To identify which of 12 films that contain scandium has a density of states near the Fermi level of 1.14 states/eV per atom, within 0.03 states/eV per atom, candidates are calculated singly with r2SCAN in VASP 6.6.1.

For each candidate, the mean nearest-neighbour distance from previous calculations is given in the table below.

```
candidate        crystal structure    film  mean nearest-neighbour distance (Å)
Sc3Al(0001)               P6_3/mmc   9.9 Å                               3.0195
Mg2Sc(10-10)              P6_3/mmc   8.3 Å                               3.1593
MgSc2Ga2(100)               P4/mbm   7.2 Å                               2.7655
Sc2CO(10-10)                  R-3m   5.6 Å                               2.0922
ScCu2IN2(11-20)              P-6m2   4.8 Å                               2.0552
Sc2AlSi2(100)               P4/mbm  16.4 Å                               2.5496
LaScGe(100)                 I4/mmm   4.3 Å                               2.8369
ScS(110)                 rock salt   7.3 Å                               2.5393
ScZn(110)                CsCl type   9.3 Å                               2.8634
Sc2Al(10-10)              P6_3/mmc   4.2 Å                               2.8493
LiSc2Pt(110)               Heusler   9.2 Å                               2.7545
ScAgGe(10-10)                P-62m   7.9 Å                               2.6804
```

The choice of candidates follows a trend seen in earlier results for films that contain scandium, where a larger mean nearest-neighbour distance mostly goes with a higher density of states near the Fermi level.

First, LiSc2Pt(110) is calculated. Its density of states near the Fermi level is 0.99 states/eV per atom. This is below the target, so the next candidate has a larger mean nearest-neighbour distance: ScZn(110), with a mean nearest-neighbour distance of 2.8634 Å. It gives 1.21 states/eV per atom. Drawing a straight line through the two latest results gives a mean nearest-neighbour distance of roughly 2.8287 Å. Among the candidates left, LaScGe(100) (2.8369 Å) is closest and gives 1.03 states/eV per atom. Too low. Moving to a larger mean nearest-neighbour distance, the next candidate is Sc2Al(10-10) (2.8493 Å), with a result of 1.14 states/eV per atom. This lies inside the tolerance, which identifies this crystal as the one sought.